A crystal with a chosen shear modulus from among crystals that contain zirconium

The question here is which of 12 crystals that contain zirconium has a shear modulus of 16 GPa, within 3 GPa. The shear modulus is calculated with SevenNet-0+D3(BJ) in SevenNet, for one candidate at a time. As a starting point, the following table lists the formation energy for each candidate, as known from earlier calculations.

<table>
<tr><th>candidate</th><th>formation energy (eV/atom)</th></tr>
<tr><td>ZrHfI8 (P2)</td><td>-1.274</td></tr>
<tr><td>ZrHfGe2O8 (I-4m2)</td><td>-2.637</td></tr>
<tr><td>Sc4Zr2TiO12 (R-3)</td><td>-3.435</td></tr>
<tr><td>Zr3HfS8 (P-43m)</td><td>-1.552</td></tr>
<tr><td>ZrTiSe2S2 (P3m1)</td><td>-1.361</td></tr>
<tr><td>Y4Zr3HfO14 (R-3m)</td><td>-3.548</td></tr>
<tr><td>ZrPdGe (half-Heusler)</td><td>-0.752</td></tr>
<tr><td>CaLa2ZrO6 (P2_1/c)</td><td>-3.421</td></tr>
<tr><td>Zr2N2O (I4/mmm)</td><td>-2.016</td></tr>
<tr><td>Zr2SiSnO8 (Cmm2)</td><td>-2.731</td></tr>
<tr><td>SrCaZr2O6 (Cmmm)</td><td>-3.313</td></tr>
<tr><td>Ba4Zr2HfPbO12 (I4/mmm)</td><td>-3.013</td></tr>
</table>

Earlier results for crystals that contain zirconium show that those with a higher formation energy mostly have a lower shear modulus. This guides the choice among the candidates.

For the first candidate, Sc4Zr2TiO12, the shear modulus is found to be 83 GPa. To bring the result down, a crystal with a higher formation energy is chosen, namely Zr3HfS8 at -1.552 eV/atom, and it yields 16 GPa. That agrees with 16 GPa within the tolerance, so this crystal is the one we were looking for.